## Finding the biaxial strain in the (001) plane at which CaPd2P2 (I4/mmm) reaches a set density

Target: a density of 6.224 g/cm³ for CaPd2P2 (I4/mmm), with a tolerance of 0.010 g/cm³. The setting to vary is the biaxial strain in the (001) plane, and the calculations use PBEsol in VASP 6.6.1. The settings available for the runs are 0, +1, +2 and +3 %, and no others.

At 0 %, the first result is 6.418 g/cm³. Because stretching a crystal usually lowers its density and the current value is too high, the next setting to try is +1 %. This yields 6.351 g/cm³. A linear estimate based on the last two runs gives +2.9 %. Next is +3 %, the closest available setting, with a result of 6.221 g/cm³. That result is close enough to the target of 6.224 g/cm³, and we stop after three runs.